### Reaching a target band gap in CsSrBr3 (P1) by varying the pressure

The aim is to find the pressure at which the band gap of CsSrBr3 (P1) reaches 4.549 eV, within 0.020 eV. Calculations with PBE in VASP 6.6.1 are used to answer this. Runs can be performed at 0, 1, 2 and 4 GPa, and at no settings in between.

The first run, at 0 GPa, gives 4.174 eV.

The opening run sat at one end of the available settings, and the value it produced was too low. The remaining candidates all lie on one side, so 2 GPa comes next. Its result is 4.390 eV.

According to a straight line through the previous two runs, the target lies at about 3.5 GPa. At 4 GPa, the setting closest to this, the calculation gives 4.547 eV.

Since this falls within the tolerance, the search is finished.